### Searching films that contain arsenic for a desired ionisation energy

Using r2SCAN in VASP 6.6.1, we went through 11 films that contain arsenic one candidate at a time, looking for one with an ionisation energy of 5.39 eV, within 0.02 eV. Structural relaxation was carried out separately, with PBE, ahead of these calculations. For reference, the table below lists the band gap of each candidate, taken from earlier calculations.

<table>
<tr><th>candidate</th><th>crystal structure</th><th>film</th><th>band gap (eV)</th></tr>
<tr><td>In5As4P(100)</td><td>I-4m2</td><td>8.7 Å</td><td>1.1</td></tr>
<tr><td>In5As3P2(11-20)</td><td>R3m</td><td>4.3 Å</td><td>2.0</td></tr>
<tr><td>AlIn4As4P(11-20)</td><td>R3m</td><td>6.4 Å</td><td>0.8</td></tr>
<tr><td>AlIn2As3(100)</td><td>I-4m2</td><td>8.5 Å</td><td>1.3</td></tr>
<tr><td>GaIn4As3P2(100)</td><td>Imm2</td><td>4.2 Å</td><td>1.6</td></tr>
<tr><td>Al3SbAs2(110)</td><td>–</td><td>12 Å, Sb at the surface</td><td>0.8</td></tr>
<tr><td>B2AsN(010)</td><td>C2/m</td><td>5.3 Å</td><td>0.4</td></tr>
<tr><td>AlInSbAs(11-20)</td><td>R3m</td><td>8.8 Å</td><td>1.2</td></tr>
<tr><td>AlInAsP(11-20)</td><td>R3m</td><td>8.2 Å</td><td>1.6</td></tr>
<tr><td>AlGa2As3(11-20)</td><td>P3m1</td><td>4.1 Å</td><td>2.0</td></tr>
<tr><td>Al5AsP4(11-20)</td><td>R3m</td><td>7.8 Å</td><td>1.6</td></tr>
</table>

Among films that contain arsenic, a larger band gap has mostly gone together with a higher ionisation energy in earlier results. This trend guides which candidate we try next.

The first candidate is AlInSbAs(11-20), with an ionisation energy of 5.19 eV. Since the value is too low, the next candidate should have a larger band gap. We chose GaIn4As3P2(100), with 1.6 eV, and found 5.39 eV. This meets the target of 5.39 eV within the tolerance, so the search ends with this crystal.